### Tuning the volume per atom of BaO (NiAs type) by biaxial strain in the (11-20) plane

This experiment determines, with rigid-ion Morse in LAMMPS, the biaxial strain in the (11-20) plane at which BaO (NiAs type) has a volume per atom within 0.03 Å³ of 20.82 Å³. The protocol allows calculations at -2.4, -1.6, -0.8 and 0 % and at no intermediate or further settings.

Starting at -2.4 %, the calculation yields 20.42 Å³. The current result is too low. It is known that stretching a crystal usually gives it more volume, so the search moves to -1.6 %, where the value is 20.57 Å³. On a linear estimate the target lies at about -0.27 %. Of the settings available, 0 % is nearest. It gives 20.88 Å³. Since the target falls between the values at -1.6 % and 0 %, -0.8 % is chosen next and yields 20.72 Å³. At this point the search stops without success. The results for the adjacent settings -0.8 % and 0 % lie on either side of the target of 20.82 Å³, but neither is within the tolerance. Setting 0 % is the closer, with 20.88 Å³. Drawing a straight line between the two results gives about -0.30 % for the target.